## Adjustment of share of Pd replaced by Pt to set the formation energy of Pd2SiGe (Pmn2_1)

Question: at which share of Pd replaced by Pt does the formation energy of Pd2SiGe (Pmn2_1) reach −0.6105 eV/atom, within 0.0030 eV/atom? The answer is obtained from PBEsol calculations in VASP 6.6.1. Calculations are available only at 0, 25, 50, 75 and 100 %.

An initial calculation at 75 % gives −0.6160 eV/atom. Too low, and with a single point the direction is undetermined. A second run at 100 % yields −0.6185 eV/atom. A straight line through the last two runs reaches the target at about 20 %. The nearest available setting is 25 %, which gives −0.5810 eV/atom.

Runs at 25 % and 75 % enclose the target. The intermediate setting 50 % gives −0.6093 eV/atom. This is within the tolerance of the target, and the search ends. Exactly −0.6105 eV/atom corresponds, by interpolation between the runs, to about 54.5 %.